At which biaxial strain in the (100) plane does the volume per atom of VZn2Al (P4/mmm) come to 14.13 Å³, within 0.03 Å³? We settle this by calculations with PBE in GPAW. Calculations are available only at the following settings: -3, -2, -1 and 0 %.

At -2 %, the first run gives 13.75 Å³. The value so far is too low. Since stretching a crystal usually gives it more volume, the next setting to try is -1 %, which gives 13.94 Å³. The last two runs, joined by a straight line, suggest about 0.0 %. We therefore try 0 %, the nearest available setting, which gives 14.13 Å³. The result lies within the tolerance of the target value, so no further runs are needed.